Determination of the share of S replaced by Te at which PbS (rock salt) attains a given density

The question to be answered is at which share of S replaced by Te the density of PbS (rock salt) reaches 7.90 g/cm³, within 0.03 g/cm³. It is answered by calculations with PBEsol in Quantum ESPRESSO. Calculations can be carried out at the following settings only: 0, 25, 50, 75 and 100 %.

A first run is made at 0 %, and a value of 7.73 g/cm³ is obtained.
The first run was made at the extreme setting, and the value obtained is too low. Only settings on one side remain, so 25 % is taken next. It gives 7.89 g/cm³.
Since this lies within the tolerance, no further run is needed.